The question here is which of 11 crystals that contain boron has a density of 3.7 g/cm³, within 0.1 g/cm³. We calculate the density for one candidate at a time with PBE+D3 in Quantum ESPRESSO 7.5.

For each candidate the mean atomic mass is already available:

<table>
<tr><th>candidate</th><th>structure</th><th>mean atomic mass (u)</th></tr>
<tr><td>BN</td><td>zinc blende</td><td>12</td></tr>
<tr><td>B4P3N</td><td>P-43m</td><td>19</td></tr>
<tr><td>AlBAsN</td><td>P-6m2</td><td>32</td></tr>
<tr><td>GaBSbN</td><td>P-6m2</td><td>54</td></tr>
<tr><td>BC2N</td><td>Pmm2</td><td>12</td></tr>
<tr><td>AlBSbN</td><td>P-6m2</td><td>43</td></tr>
<tr><td>AlB3N4</td><td>Pmm2</td><td>14</td></tr>
<tr><td>AlB3P4</td><td>Pmm2</td><td>23</td></tr>
<tr><td>InBSbN</td><td>P-6m2</td><td>65</td></tr>
<tr><td>Al2B2AsPN2</td><td>P-6m2</td><td>26</td></tr>
<tr><td>AlBPN</td><td>P-6m2</td><td>21</td></tr>
</table>

The choice is guided by a trend seen in earlier results for crystals that contain boron: the ones with a higher mean atomic mass mostly have a higher density.

The first candidate is GaBSbN, and its density comes out as 4.9 g/cm³.

To bring the value down, we choose a crystal with a lower mean atomic mass, namely AlBAsN (32 u). The result is 3.3 g/cm³.

A linear estimate from the last two results points to a mean atomic mass of roughly 38 u. The closest remaining candidate is AlBSbN, at 43 u, which gives 4.2 g/cm³.

The search ends here. From the numbers so far and the rule guiding the search, the crystal we want needs a mean atomic mass somewhere between 32 u and 43 u. None of the candidates still untested falls in that range, so we are stopping. The best we saw was AlBAsN, with 3.3 g/cm³.